**Solution sheet: effective electron mass of crystals that contain gallium**

We look for a crystal with an effective electron mass of 0.37 mₑ, allowing 0.01 mₑ. There are 14 candidates, all crystals that contain gallium. The calculations use LDA in CP2K 2026.2, one candidate at a time. All structures had been relaxed with r2SCAN+D3(BJ) first. That is a different method from the one used here.

The table below gives the band gap for each candidate. The values come from earlier calculations.

\begin{tabular}{lrr}
\hline
candidate & structure & band gap (eV) \\
\hline
AlGa2BN4 & Pmm2 & 2.2 \\
Ga5InSe6 & Cm & 0.5 \\
Ga3In3Te4Se2 & Cm & 0.5 \\
GaSe & P6\_3/mmc & 0.7 \\
Ga2InTeSe2 & Cm & 0.3 \\
GaTe & C2/m & 0.9 \\
GaB5N6 & P-62m & 3.7 \\
Ga2Ge4O11 & P-1 & 1.8 \\
GaIn3Se2S2 & P3m1 & 0.5 \\
GaSe & P6\_3mc & 0.7 \\
Ga5In3Se6S2 & P3m1 & 0.5 \\
Ga4Se3S & P3m1 & 0.8 \\
AlGa2BP4 & Pmm2 & 0.9 \\
Ga4Se3S & Cm & 0.9 \\
\hline
\end{tabular}

For crystals that contain gallium, those with a larger band gap mostly have a larger effective electron mass. This guides the choice.

We begin with Ga3In3Te4Se2 and get 0.19 mₑ. This is too low, so we need a larger band gap. AlGa2BP4 has 0.9 eV. Its result is 0.35 mₑ. The result is below the target. We pick a crystal with a larger band gap. This is Ga2Ge4O11, at 1.8 eV. It gives 0.37 mₑ. This crystal matches the target. The search ends.